### Which strain along [0001] under uniaxial stress gives WC (WC type) the density we want

Take WC (WC type). Which strain along [0001] under uniaxial stress gives it a density of 16.055 g/cm³, to within 0.020 g/cm³? We'll find out by running MACE-MPA-0 in MACE. Runs are possible at -2.4, -1.2, 0, +1.2 and +2.4 %. That's the full list.

At 0 %, the result is 15.889 g/cm³. That's our starting point. The last value was too low. We know stretching a crystal usually lowers its density. That tells us the side to search. -1.2 % is next, and it gives 15.974 g/cm³. A linear estimate from the last two runs says about -2.3 %. Closest available is -2.4 %. It gives 16.057 g/cm³. Close enough to 16.055 g/cm³. We can stop.